# Screening crystals of three elements for a target mean nearest-neighbour distance

Target mean nearest-neighbour distance 1.92 Å, tolerance 0.03 Å, among 13 crystals of three elements. Calculations one candidate at a time, PET-OMAD-S in UPET.

The mean atomic mass is already known for each candidate:

```
candidate          mean atomic mass (u)
Ti2TaB6 (R-3m)                    37.95
HfWO4 (P2_1)                      71.05
Bi4SbAs3 (R3m)                   147.81
Ti3GeO8 (Cmmm)                    28.69
Ag2SiSe3 (Cmc2_1)                 80.12
MgHgTe2 (P3m1)                   120.02
InAgSe2 (I-42d)                   95.16
MgBeSe2 (P3m1)                    47.81
Sc2NiPd (Heusler)                 63.76
K2PtCl4 (P4/mmm)                  59.30
HfNb2C3 (C2/m)                    66.72
Hf3S3N2 (P-62m)                   82.46
NaNbS3 (Amm2)                     42.42
```

The choice of candidate relies on earlier results for crystals of three elements, in which a higher mean atomic mass mostly came with a larger mean nearest-neighbour distance. First candidate: HfNb2C3, with a mean nearest-neighbour distance of 2.23 Å. Since the value is above the target, Ti2TaB6 follows, with its lower mean atomic mass of 37.95 u. It gives 1.96 Å. Straight-line estimate: mean atomic mass 33.69 u. Next: Ti3GeO8, at 28.69 u. Result 1.92 Å. That matches the target within tolerance. The search ends with this crystal.